The aim was to find, among 17 iodine-doped crystals, a crystal with a substitution energy of 0.46 eV within 0.06 eV. Calculations used PBE+D3(BJ) in VASP, one candidate after another. We list below the distance to the site's neighbours of each candidate. The values come from earlier calculations.

| candidate | crystal structure | defect | mean distance to neighbours (Å) |
|---|---|---|---|
| PtSnS4 | P-3m1 | I-doped, cell of 24 atoms | 2.7216 |
| TaMoSe2S2 | P3m1 | I-doped, cell of 24 atoms | 2.8147 |
| TeSe | P3_221 | I-doped, +1.6% biaxial strain in the (0001) plane, cell of 24 atoms | 3.0421 |
| Mo2TeSeS2 | P3m1 | I-doped, cell of 24 atoms | 2.7553 |
| ZrSeS | P-6m2 | I-doped, cell of 24 atoms | 2.9551 |
| WMo3Te2Se6 | P3m1 | I-doped, cell of 36 atoms | 2.7531 |
| Pt3Te2Se4 | P3m1 | I-doped, cell of 36 atoms | 2.7155 |
| NbSbS4 | P-6m2 | I-doped, cell of 24 atoms | 3.1949 |
| Sb2Se3 | Pnma | I-doped, cell of 40 atoms | 3.0541 |
| Sb2Te2Se | C2/m | I-doped, cell of 30 atoms | 3.2723 |
| IrTe2 | CdI2 type | I-doped, cell of 27 atoms | 2.6943 |
| GeSeS | P3m1 | I-doped, cell of 27 atoms | 2.9096 |
| InSe | P-6m2 | I-doped, cell of 32 atoms | 3.0252 |
| WSeS | P-3m1 | I-doped, cell of 24 atoms | 2.7831 |
| WMoTeSe3 | P3m1 | I-doped, cell of 36 atoms | 2.7754 |
| Se | P3_221 | I-doped, cell of 27 atoms | 2.9608 |
| Sn2TeSeS2 | P3m1 | I-doped, +1% biaxial strain in the (0001) plane, cell of 24 atoms | 3.0903 |

The choice of candidates followed a trend from earlier results for iodine-doped crystals. In these, the substitution energy mostly falls as the distance to the site's neighbours rises.

1. The first candidate is I-doped Sb2Se3. Its substitution energy is 0.31 eV.
2. To raise the result, we chose I-doped InSe, whose distance to the site's neighbours is smaller (3.0252 Å). This gives 0.76 eV.
3. To lower the result, we chose I-doped TeSe, whose distance to the site's neighbours is larger (3.0421 Å). This gives 0.43 eV.

This is the crystal that was sought.